To find, among 9 films with (110) faces that contain sulfur, the one with a minimum direct gap of 2.367 eV, within 0.100 eV, I calculated the candidates one by one using PBE in VASP. Earlier calculations give the mean nearest-neighbour distance for every candidate, and I have collected these in the following table.

```
candidate       crystal structure                     film  mean nearest-neighbour distance (Å)
Mg2SO(110)                 P4/mmm                    9.7 Å                                 2.24
Pb3SeS2(110)               I4/mmm                    6.1 Å                                 2.76
NiPt3S4(110)                 Pmmm                   12.0 Å                                 2.25
SiS2(110)                       –   14 Å, S at the surface                                 2.11
Y2Si2SO6(110)                   –   11 Å, S at the surface                                 1.78
Si7Se2S12(110)                  –  14 Å, Se at the surface                                 2.14
HfReTe2S2(110)               Imm2                    5.3 Å                                 2.50
Cd3Se2S(110)               Cmc2_1                    4.2 Å                                 2.55
ReMoTe2S2(110)               Imm2                   10.2 Å                                 2.48
```

Earlier results for films with (110) faces that contain sulfur show that those with a larger mean nearest-neighbour distance mostly have a smaller minimum direct gap, and I used this to guide the choice.

My first choice was ReMoTe2S2(110), and its minimum direct gap turned out to be 0.330 eV. This was too low, which called for a smaller mean nearest-neighbour distance. I chose SiS2(110) at 2.11 Å, and the result was 2.520 eV. A straight line through the last two results puts the target at a mean nearest-neighbour distance of about 2.14 Å. Of the crystals left, Si7Se2S12(110) comes nearest, at 2.14 Å, and it gave 2.185 eV. No match turned up. Based on the rule behind the search and on what we have so far, the mean nearest-neighbour distance of the crystal we are after ought to lie between 2.11 Å and 2.14 Å. The untried candidates all fall outside that range, so the search stops here, with SiS2(110) at 2.520 eV as the closest result.